## Finding the biaxial strain in the (111) plane that gives La2O3 (Ia-3) a wanted density

Using PBEsol in the unnamed code, the density of La2O3 (Ia-3) is calculated at several values of the biaxial strain in the (111) plane until it comes to 5.883 g/cm³, within 0.008 g/cm³. The calculations are limited to 0, +0.8, +1.6 and +2.4 %, and no other settings are possible.

Starting at +0.8 %, the value comes out as 5.979 g/cm³. So far the result is too high. From physics we know that stretching a crystal usually lowers its density. Following that, the next run is at +2.4 %, which gives 5.880 g/cm³. That is close enough to the target 5.883 g/cm³, and the search ends after two runs. If the runs are interpolated, the value 5.883 g/cm³ is reached at roughly +2.352 %.